Search over 10 crystals that contain silicon for a minimum direct gap of 2.721 eV within 0.070 eV. Method: PBE+D3(BJ) in Quantum ESPRESSO, one candidate per run. Each structure was first relaxed with PBEsol.

Candidates with their known mean atomic mass:

| candidate | structure | mean atomic mass (u) |
|---|---|---|
| Si3N4 | I-43d | 20.04 |
| SiGeO4 | P-42_1m | 27.45 |
| SiSe2 | P3_221 | 62.01 |
| SiC | P6_3mc | 20.05 |
| Si3N4 | P6_3/m | 20.04 |
| SiO2 | P6_222 | 20.03 |
| SiC | R3m | 20.05 |
| SnSiO4 | P2_1 | 35.13 |
| Si3GeO8 | P2/m | 23.74 |
| SiGeO4 | I4_1md | 27.45 |

Guide: for crystals that contain silicon, earlier results show a smaller minimum direct gap mostly where the mean atomic mass is higher.

1. Start with SiSe2: 1.642 eV.
2. Too low. Next is SnSiO4, whose mean atomic mass is lower (35.13 u). Result: 2.675 eV.

The result meets 2.721 eV within the tolerance, and this crystal is the one looked for.